To find which of 8 crystals that contain lanthanum reaches a degree of spin polarisation near the Fermi level of 102.0 % within 3.0 %, candidates are calculated in turn with LDA in Quantum ESPRESSO.

Earlier calculations provide the volume per atom for every candidate. These values are collected in the following table.

| candidate | volume per atom (Å³) |
|---|---|
| La2AlFeO6 (Fm-3m) | 10.5 |
| La2ScFeO6 (P4/mmm) | 11.7 |
| La2ScV (Pmm2) | 24.3 |
| La2TiMnO6 (Fm-3m) | 11.0 |
| La2MnFeO6 (Fm-3m) | 10.8 |
| La2ScFeSe6 (P4/mmm) | 22.8 |
| La2TiVO6 (Fm-3m) | 11.4 |
| LiLaVAs2 (Pmmm) | 18.4 |

Earlier results for crystals that contain lanthanum show that those with a larger volume per atom mostly have a lower degree of spin polarisation near the Fermi level. This trend guides the choice of the next candidate.

The first candidate is La2TiVO6, and its degree of spin polarisation near the Fermi level comes out as 19.5 %. The value is below the target. The next candidate therefore has a smaller volume per atom: La2AlFeO6, at 10.5 Å³, gives 100.0 %. This crystal meets the requirement, and the search is complete after two runs.